# Searching films with (11-20) faces for one with the wanted ionisation energy

I looked for one of 11 films with (11-20) faces with an ionisation energy of 3.62 eV within 0.08 eV, calculating the candidates one by one with revPBE in SIESTA 5.4.2. The crystal structures themselves come from an earlier relaxation with PBE. From earlier calculations, the band gap of each candidate is as follows:

| candidate | crystal structure | film | band gap (eV) |
|---|---|---|---|
| NaNbO2(11-20) | P6_3/mmc | 7.4 Å | 0.15 |
| CsRbI2(11-20) | R-3m | 13.5 Å | 3.71 |
| Al3GaPN3(11-20) | P3m1 | 5.0 Å | 1.25 |
| Ga2SbAs(11-20) | R3m | 4.2 Å | 1.38 |
| Si2GeC(11-20) | R3m | 3.5 Å | 0.56 |
| LiAlO2(11-20) | R-3m | 5.7 Å | 3.63 |
| Sc2SeC(11-20) | R-3m | 7.0 Å | 0.77 |
| YScInN3(11-20) | P3m1 | 5.0 Å | 0.48 |
| AlGaIn2Sb4(11-20) | R3m | 11.4 Å | 0.69 |
| Al4InSb5(11-20) | R3m | 6.7 Å | 0.15 |
| BaCaGa4P4(11-20) | P-3m1 | 7.9 Å | 0.19 |

Earlier results for films with (11-20) faces show that those with a larger band gap mostly have a higher ionisation energy, and I used that to guide the choice. NaNbO2(11-20) was calculated first and gave an ionisation energy of 1.94 eV. The value falls short, which calls for a larger band gap. Ga2SbAs(11-20), with 1.38 eV, gave 4.83 eV. Fitting a straight line to the last two results gives a band gap of 0.87 eV or so for the target. Among the rest, Sc2SeC(11-20) is closest at 0.77 eV, and its value came to 3.67 eV. So this is the crystal in question, and the search ended after three runs.